The task is to find the biaxial strain in the (001) plane that brings the Fermi velocity of Cu3Ag (C2/m) to 10.41 ×10⁵ m/s, within 0.03 ×10⁵ m/s. Each run is an LDA calculation in Elk. The crystal structures were relaxed beforehand with r2SCAN. Runs are available only at -1.2, 0, +1.2 and +2.4 %.

We begin at 0 %. The result is 10.14 ×10⁵ m/s. The value lies below the target. One point does not fix the direction. So we try +2.4 % next, which gives 9.87 ×10⁵ m/s. We moved in the wrong direction. The next setting, -1.2 %, lies on the other side. The result is 10.42 ×10⁵ m/s. This falls within the tolerance. No further runs are needed.